Here the density of YSc3Al3N7 (R3m) should come out at 4.48 g/cm³, within 0.02 g/cm³. The unknown is the biaxial strain in the (0001) plane. We search for it with PBEsol runs in VASP. Calculations can be run at 0, +1.2, +2.4 and +3.6 %, and at no other setting.

A first calculation at +1.2 % gives 4.51 g/cm³. So far the value is too high. Since stretching a crystal usually lowers its density, the search moves to +2.4 %. The result is 4.43 g/cm³. The search ends without a match. Results for the neighbouring settings +1.2 % and +2.4 % bracket 4.48 g/cm³, but neither is close enough. We keep +1.2 %, which gives 4.51 g/cm³. A straight line between them meets the target near +1.6 %.